Among 11 crystals that contain sodium, we look for a formation energy of -1.9677 eV/atom, within 0.0600 eV/atom. The formation energy of each candidate is calculated in turn, with MACE-MPA-0 in MACE.

Before starting, it helps to look at what is already known. The volume per atom of each candidate has been calculated before and is given below.

```
candidate	volume per atom (Å³)
Na2SnCl6 (P4/mnc)	28.66
BaNaSnBiO6 (F-43m)	14.81
Na7Pt4Sb (R3)	26.56
Na2SO4 (Cmcm)	13.18
Na2CdSnO4 (P-6m2)	15.44
CsNa2P (Heusler)	27.03
Na2IBrO6 (Cm)	22.32
Na4Mg4Sb3P (Cm)	31.02
Na5In3O4 (C2/m)	19.58
KNaSb2O6 (R3)	15.04
NaLiCu2Se2 (Immm)	25.91
```

Among crystals that contain sodium, a larger volume per atom has mostly gone with a higher formation energy in earlier results. This tells us where to look first. We start with Na2CdSnO4. Its formation energy is -1.4812 eV/atom. Since we are above the target, we move to a smaller volume per atom. The candidate is BaNaSnBiO6 (14.81 Å³), and it gives -1.7375 eV/atom. That is too high, so we turn to a crystal with a smaller volume per atom: Na2SO4, with 13.18 Å³. It gives -1.9685 eV/atom. This result agrees with -1.9677 eV/atom within the tolerance, and the search ends with this crystal after three runs.